Exercise: at which share of Se replaced by Te does the lattice parameter c of InCuSeS (P1) reach 8.050 Å, within 0.010 Å? We answer this with calculations using PBEsol in the unnamed code. A calculation is possible at 0, 25, 50, 75 and 100 %, but at no other setting.

Start with 75 %. The calculation returns 8.219 Å. The value exceeds the target. A second point is needed to see the trend. At 50 % we get 8.127 Å. A linear estimate from the last two runs gives about 29 %. The nearest available setting is 25 %. There we get 8.055 Å. This is within the tolerance, so the search ends.